## Screening of crystals of space group I-42d that contain arsenic for a target minimum optical phonon frequency

Which of 13 crystals of space group I-42d that contain arsenic has a minimum optical phonon frequency of 23.77 cm⁻¹ within 3.00 cm⁻¹? To answer this, the minimum optical phonon frequency was calculated candidate by candidate using PET-OMAD-S in UPET. Known values of the mean atomic mass for the candidates are as follows.

| candidate | mean atomic mass (u) |
|---|---|
| CuAsN2 | 42 |
| MgGeAs2 | 62 |
| ZnGeAs2 | 72 |
| CaSiAs2 | 55 |
| BeSnAs2 | 69 |
| CdSiAs2 | 73 |
| SiPbAs2 | 96 |
| GaAlAs2 | 62 |
| Ga2AsP | 61 |
| SiSnAs2 | 74 |
| Al2AsP | 40 |
| MgSnAs2 | 73 |
| In2BiAs | 128 |

Earlier results for crystals of space group I-42d that contain arsenic show that those with a higher mean atomic mass mostly have a lower minimum optical phonon frequency. This trend guided the choice of candidates.

First, SiSnAs2 was calculated. The result is 34.21 cm⁻¹.

This is above the target, so a crystal with a higher mean atomic mass was chosen next: SiPbAs2, whose mean atomic mass is 96 u. It gives 22.58 cm⁻¹.

This crystal is the one sought, and the search ends after two runs.